With PBEsol in the unnamed code, the phonon-limited resistivity at 300 K of 15 crystals that contain gold is calculated in turn to find one within 0.6 μΩ cm of 13.0 μΩ cm.

The table lists the Drude plasma energy of each candidate from earlier calculations.

| candidate | Drude plasma energy (eV) |
|---|---|
| Ag2Au (Cmcm) | 8.0 |
| AgAu3 (Pmm2) | 8.2 |
| InNiAuSn (P3m1) | 6.9 |
| InCuAuSb (P3m1) | 6.7 |
| CdAg2Au (P-3m1) | 7.8 |
| In3Ni2Au (Cmmm) | 5.1 |
| CuAu3 (Pmm2) | 8.2 |
| InAgAu2 (P3m1) | 6.6 |
| Ag2AuSn (P-6m2) | 8.3 |
| InAu2Pd (P4/mmm) | 6.5 |
| AuSn2 (R-3m) | 7.4 |
| Au5Sn (C2) | 6.4 |
| AuPdSn2 (P-3m1) | 6.9 |
| SrCuAuGe2 (I-4m2) | 5.7 |
| CuAuPdSn2 (P3m1) | 5.9 |

Among crystals that contain gold, a higher Drude plasma energy mostly goes with lower values of phonon-limited resistivity at 300 K, according to earlier results. The search uses this.

Calculated first, CuAuPdSn2 gives 23.3 μΩ cm. The value is too high, so CdAg2Au is tried next for its higher Drude plasma energy of 7.8 eV. It gives 3.9 μΩ cm. The value is too low, so Au5Sn is tried next for its lower Drude plasma energy of 6.4 eV. It gives 13.2 μΩ cm. Being close enough to 13.0 μΩ cm, this crystal ends the search.